For Al2Ga (CdI2 type) I wanted the strain along [0001] under uniaxial stress at which the volume per atom reaches 17.17 Å³, within 0.02 Å³. I searched for it with PBE calculations in CP2K. Runs can be done at -1.5, 0, +1.5 and +3 % and at no other setting.

The search began at +3 %, with a result of 17.51 Å³. At this point the result was too high. It is known that stretching a crystal usually gives it more volume, and that told me which side to search on. The next setting was +1.5 %, with a result of 17.35 Å³. A straight line through the last two runs reaches the target at about -0.2 %. The nearest setting available is 0 %, and it gave 17.16 Å³. Since this lies within the tolerance, no further runs were needed. The search took three runs in total.